Finding the pressure at which LiNiO2 (R-3m) reaches a target lattice parameter a

Problem: for LiNiO2 (R-3m), which pressure brings the lattice parameter a to 2.870 Å within 0.003 Å? Each trial is a MACE-MPA-0 calculation in MACE. We may compute the crystal at 0, 2, 4 and 8 GPa and at no other setting.

The first run, at 0 GPa, gives 2.899 Å. With the value too high and given that pressure usually shortens the lattice parameters, the search moves to 2 GPa. Result: 2.882 Å. The last two runs, joined by a straight line, meet the target at about 3.4 GPa. At 4 GPa, the nearest setting, the result is 2.868 Å. The result meets the target 2.870 Å within the tolerance, so no further run is needed.